In this example, the question is at which share of Zn replaced by Hg the lattice parameter a of ZnCd3S4 (Cm) reaches 15.528 Å, within 0.020 Å. To answer it, we run calculations with PET-OMat-S in UPET. For this question, the allowed settings are 0, 33.3, 66.7 and 100 %. A run at any other setting is not possible.

Our first try is at 33.3 %, and it gives 15.306 Å. Since the result is too low and a single run cannot show the direction, we try 0 % next, which gives 15.200 Å. The result got worse, which means the direction was wrong. A run at 66.7 %, on the other side, gives 15.415 Å. Since the last step helped but did not go far enough, we continue to 100 %, which yields 15.530 Å. This result is close enough to the target of 15.528 Å, and the search stops here after four runs. By interpolating between the runs, we estimate that exactly 15.528 Å is reached at about 99.4 %.